To find the pressure giving TiAlBi2O6 (Fm-3m) a lattice parameter a of 7.7620 Å (tolerance 0.0060 Å), a series of PBE calculations was run in VASP. Calculations are available only at the following settings: 0, 3, 6 and 9 GPa.

At 3 GPa, the calculated value is 7.7238 Å. So far the value is too low. It is known that pressure usually shortens the lattice parameters. The next setting is therefore 0 GPa, which gives 7.7649 Å. This meets the target of 7.7620 Å within the tolerance, and the search stops here. An interpolation between the runs places the exact value of 7.7620 Å near 0.21 GPa.